For MgZnCl4 (P-4m2), the strain along [110] under uniaxial stress is sought at which the volume per atom equals 24.886 Å³ to within 0.004 Å³. The runs use rev-vdW-DF2 in VASP 6.6.1. Calculations can be done at -2, -1, 0, +1 and +2 % and at no other setting.

The search begins at 0 %, with a result of 24.906 Å³. It is known that stretching a crystal usually gives it more volume. With the current value too high, the search continues at −2 %, which yields 24.870 Å³. A straight line through the last two runs reaches the target at about −1.1 %. The nearest setting available is −1 %, which gives 24.885 Å³. The result lies close enough to 24.886 Å³, so the search stops after three runs.